Which biaxial strain in the (0001) plane puts the in-plane stress of Si (R-3) at 2.029 GPa, within 0.200 GPa? Calculations with SCC-DFTB in DFTB+ 25.1 settle it. Runs are only available at -1, -0.5, +0.5 and +1 %.

I started at +0.5 % and got 1.023 GPa.

More stretching needs more tensile stress. With the current value too low, that points to +1 %, and the run there gives 2.026 GPa.

This is within the tolerance, and the search is done.